The aim here is to find, among 8 crystals of space group R-3m, one with a minimum direct gap of 3.910 eV to within 0.070 eV. Each candidate is calculated in turn using WC in SIESTA.

The mean atomic mass is already known for each candidate and is listed below.

```
candidate   mean atomic mass (u)
GaN                         41.9
Sn2SeO3                     60.7
Al4C3                       20.6
Li2HCl                      12.6
InCuO2                      52.6
BP                          20.9
YTlS2                       89.4
Sc3Zn2GaO8                  33.1
```

For crystals of space group R-3m, a higher mean atomic mass has mostly gone along with a smaller minimum direct gap in earlier results. That trend guides which candidate to try.

The search opens with Sc3Zn2GaO8, and its minimum direct gap is 2.989 eV. Since the result is below the target, the next candidate should have a lower mean atomic mass. We pick Li2HCl (12.6 u), which gives 3.950 eV. It therefore matches the target of 3.910 eV, and the search is complete.